This page records a search for the biaxial strain in the (001) plane at which the minimum direct gap of MgSnO2 (Imma) comes to 1.71 eV, with a tolerance of 0.02 eV. All runs use rev-vdW-DF2 in VASP. Any answer must be taken from the settings that can actually be run, which are 0, +1, +2 and +3 %.

At +3 %, the first value obtained is 1.66 eV.

The first run used the setting at one end of the range, and its value came out too low. That leaves only the settings on one side, so +2 % is tried next. It gives 1.77 eV.

None of the available settings is within the tolerance. The target, 1.71 eV, falls between the results for +2 % and +3 %, and these two are neighbours. Of the two, +3 % is closer, with 1.66 eV. Drawing a straight line between the two results gives about +2.5 % for the target.